The aim of this series is to determine at which pressure the maximum atomic spin moment of CaHfFe2O6 (R32) reaches 2.474 μB, within 0.010 μB. Calculations with PBEsol in GPAW 26.7.0 are used to answer this. Calculations can be carried out only at the following settings: 0, 1.5, 3 and 6 GPa.

The initial run was made at 0 GPa and produced 2.503 μB. The first run used the setting at one end of the range, and its value came out too high. That leaves only the settings on one side, so 3 GPa is tried next. It gives 2.428 μB. On a straight-line estimate through the last two results, the target lies at about 1.2 GPa. The next run was therefore made at 1.5 GPa, the nearest possible setting, and gave 2.472 μB. The tolerance is met, and the search is accordingly closed.